## Finding the biaxial strain in the (100) plane that gives LiMgN (Pnma) the wanted density

This memo records a search for the biaxial strain in the (100) plane at which LiMgN (Pnma) reaches a density of 2.53 g/cm³, give or take 0.01 g/cm³. All runs use PBEsol in VASP 6.6.1. The settings open to me are -4.5, -3, -1.5 and 0 %. Nothing in between can be run.

At 0 % the result is 2.42 g/cm³. Status: the value is too low. From physics, stretching a crystal usually lowers its density. I therefore ran -1.5 % next, which returned 2.48 g/cm³.

The straight line through the last two results meets the target at about -2.7 %. At -3 %, the closest setting, the result is 2.53 g/cm³. This is close enough to the target of 2.53 g/cm³, and the search ends after three runs.